This workflow looks for the biaxial strain in the plane normal to [001] that brings the pressure of SnTe (rock salt) to -2.1 GPa, with a tolerance of 0.2 GPa. The calculations use r2SCAN in the unnamed code. The set of settings for which runs can be carried out is fixed to -2.2, -0.9, +0.51 and +3.11 %.

A first run is made at +0.51 %. It gives -0.4 GPa.

A result that is too high can be corrected with a known relation, namely that stretching a crystal lowers the pressure in it. Following it, the search continues at +3.11 %, which gives -2.2 GPa. This value matches -2.1 GPa within the tolerance, which ends the search.